To see at which biaxial strain in the (001) plane MgCu2SiS4 (I-42m) attains a band gap of 1.54 eV, within 0.01 eV, we run a sequence of calculations with PBEsol in the unnamed code. The calculations are limited to a fixed set of settings, namely 0, +0.75, +1.5 and +2.25 %, and no values in between are available.

We begin at 0 % and obtain 1.64 eV. With the first run at one end of the range and its value too high, there is only one direction left to search. +0.75 % comes next and yields 1.61 eV. From a linear estimate based on the last two runs, the target should lie near +2.50 %. The run at +2.25 %, as close as the settings allow, gives 1.54 eV. The result is close enough to the target of 1.54 eV, and no further runs are needed.